## Which of the crystals of space group Cm has the wanted minimum direct gap

Among 12 crystals of space group Cm, which one has a minimum direct gap of 2.56 eV, within 0.08 eV? To answer this, we calculate the minimum direct gap with PBE in CP2K 2026.2, one candidate after another. The structures used here come from an earlier relaxation with PBEsol.

Each candidate is listed with its mean atomic mass, which is known beforehand.

```json
[
  {"candidate": "Al3InN4", "mean atomic mass (u)": 31.47},
  {"candidate": "Si13Ge", "mean atomic mass (u)": 31.27},
  {"candidate": "YSc2AlN4", "mean atomic mass (u)": 32.73},
  {"candidate": "Si7Sn5", "mean atomic mass (u)": 65.85},
  {"candidate": "Ga2AsN", "mean atomic mass (u)": 57.09},
  {"candidate": "Cd3Te2Se", "mean atomic mass (u)": 111.90},
  {"candidate": "HfSn3Se2S6", "mean atomic mass (u)": 73.74},
  {"candidate": "Mg3CdO4", "mean atomic mass (u)": 31.17},
  {"candidate": "Mg5CdO6", "mean atomic mass (u)": 27.49},
  {"candidate": "Al3Ga2InN6", "mean atomic mass (u)": 34.94},
  {"candidate": "Ti2SnPb3O9", "mean atomic mass (u)": 65.34},
  {"candidate": "Ti3GeO8", "mean atomic mass (u)": 28.69}
]
```

Earlier results for crystals of space group Cm show a pattern. Those with a higher mean atomic mass mostly have a smaller minimum direct gap. This guides the choice of candidates. A first calculation, for Al3InN4, gives a minimum direct gap of 2.34 eV. The value is too low. A lower mean atomic mass is called for, so Ti3GeO8 comes next (28.69 u). The result is 2.59 eV. This crystal meets the requirement, and the search ends.